**Finding the strain along [11-20] under uniaxial stress that gives Zr4Al2CN (P-3m1) a chosen mean nearest-neighbour distance**

Here is our question. At which strain along [11-20] under uniaxial stress does the mean nearest-neighbour distance of Zr4Al2CN (P-3m1) reach 2.434 Å, within 0.001 Å? We answer it with PBEsol calculations in VASP. Keep in mind that only a few settings are available. They are -4.5, -3, -1.5 and 0 %.

First we try 0 %. We obtain 2.444 Å. The current value is too high. Here the physics helps, since stretching a crystal usually moves its atoms apart. The next setting is therefore −1.5 %. It gives 2.434 Å. This value lies within the tolerance. The search ends after two runs.